We want to find the biaxial strain in the (0001) plane at which HfSiC2 (R3m) has a mean nearest-neighbour distance of 1.968 Å, allowing a tolerance of 0.001 Å. The calculations use PBEsol in Quantum ESPRESSO. We were able to run the calculations at -0.5, 0, +0.5 and +1 %, and at no other settings.

The first run, at +1 %, gives 1.970 Å.

With the value too high, the choice of the next setting follows from the fact that stretching a crystal usually moves its atoms apart. Accordingly, +0.5 % is tried next, and it yields 1.968 Å. The result is close enough to the target of 1.968 Å, and the search stops after two runs.